Selecting from cerium-doped crystals by change in volume per atom

Problem: which of the 9 cerium-doped crystals has a change in volume per atom of 2.7 %, to within 0.1 %? The change in volume per atom is calculated with PBEsol in VASP, one candidate at a time.

Earlier calculations give the distance to the site's neighbours of each candidate, listed below.

<table>
<tr><th>candidate</th><th>crystal structure</th><th>defect</th><th>mean distance to neighbours (Å)</th></tr>
<tr><td>Ge3N4</td><td>P6_3/m</td><td>Ce-doped, cell of 28 atoms</td><td>2.14</td></tr>
<tr><td>In3BiO6</td><td>R3</td><td>Ce-doped, cell of 30 atoms</td><td>2.30</td></tr>
<tr><td>Al3GaO6</td><td>R3</td><td>Ce-doped, cell of 40 atoms</td><td>2.32</td></tr>
<tr><td>Cs2YAgCl6</td><td>Fm-3m</td><td>Ce-doped, cell of 40 atoms</td><td>2.70</td></tr>
<tr><td>MoN</td><td>P6_3/mmc</td><td>Ce-doped, cell of 32 atoms</td><td>2.34</td></tr>
<tr><td>LaSn3</td><td>Cu3Au type</td><td>Ce-doped, cell of 32 atoms</td><td>3.31</td></tr>
<tr><td>HfO2</td><td>P4_2/nmc</td><td>Ce-doped, cell of 24 atoms</td><td>2.26</td></tr>
<tr><td>In2O3</td><td>R-3c</td><td>Ce-doped, cell of 30 atoms</td><td>2.30</td></tr>
<tr><td>Si3N4</td><td>P6_3/m</td><td>Ce-doped, cell of 28 atoms</td><td>2.12</td></tr>
</table>

In earlier results for cerium-doped crystals, the distance to the site's neighbours and change in volume per atom mostly move in opposite directions, a larger distance to the site's neighbours going with a smaller change in volume per atom. This shapes the choice. Starting with Ce-doped In2O3, the calculated change in volume per atom is 2.5 %. The result is too low, so a crystal with a smaller distance to the site's neighbours comes next: Ce-doped HfO2, with a distance to the site's neighbours of 2.26 Å. It gives 2.7 %. That matches the target within the tolerance, and the search is complete after two runs.